To find which of 13 crystals of three elements has a band gap within 0.1 eV of 1.9 eV, I calculated the candidates in turn with LAK, using VASP. The crystal structures I started from were relaxed with PBE.

These are the candidates, each with its known mean atomic mass:

```
candidate	structure	mean atomic mass (u)
Hf3SnO8	Pmm2	65.2
Ti3GeO8	Immm	28.7
TaNb2C3	Immm	67.1
ScAlO3	R3c	24.0
Ni2RuSn	Heusler	84.3
Ga3P2N	Cc	47.5
VWN2	P3m1	65.7
GeSn2C	R3m	80.5
Cu6AgPt	P-6m2	85.5
NbMo7N8	P3m1	54.8
YSc2N3	P-3m1	36.8
Al2GaSb3	P3m1	81.5
HfGeO4	P2_1/c	52.5
```

I chose with one rule in mind: for crystals of three elements, earlier results show the mean atomic mass and the band gap mostly move in opposite directions, so a higher mean atomic mass points to a smaller band gap.

I began with NbMo7N8 and found a band gap of 0.0 eV. As the last result was too low, the search moved to a lower mean atomic mass and took Ti3GeO8 (28.7 u), giving 2.0 eV. So this is the crystal I was looking for, and I stopped after two runs.